To find a bulk modulus of 39.5 GPa, within 3.0 GPa, among 12 elemental crystals, I ran PET-MAD-S 1.6 calculations in UPET 0.3.1 for one candidate after another. From earlier calculations, the volume per atom is already available for all candidates:

```
candidate  structure  volume per atom (Å³)
Sb             Pm-3m                29.267
Hf               hcp                22.517
Li              R-3m                21.081
S              Pm-3m                17.065
Te            P3_121                36.518
Ge             Pm-3m                19.132
Zr               hcp                23.607
Ag               fcc                17.463
Hf               fcc                22.476
Cs               bcc               117.578
Sn          P6_3/mmc                35.574
Fe               hcp                 9.836
```

Earlier results for elemental crystals show that those with a larger volume per atom mostly have a lower bulk modulus, and this is used to guide the choice of candidates.

The first candidate is Zr, with a calculated bulk modulus of 82.5 GPa.

Since the result is above the target, I chose a crystal with a larger volume per atom, namely Te (36.518 Å³), which gave 17.7 GPa.

A linear estimate from the last two points places the target near a volume per atom of 32.174 Å³. The closest remaining candidate is Sb, at 29.267 Å³, which yielded 52.8 GPa.

A linear estimate from the last two results points to a volume per atom near 32.015 Å³. The closest remaining candidate is Sn, at 35.574 Å³, which gives 38.9 GPa.

With this result, the crystal sought has been found, after four runs.